Goal: find the pressure at which GeC (wurtzite) has a mean nearest-neighbour distance of 1.998 Å, within 0.001 Å. We use GFN1-xTB calculations in tblite 0.8.0. Values are available at 0, 1.5, 3 and 4.5 GPa. Other settings have no entries.

At 0 GPa, the first run gives 2.004 Å.

The current value is too high. The next setting is 1.5 GPa, because pressure usually brings the atoms closer together. The result is 1.998 Å. The result is within the tolerance, so no further run is needed.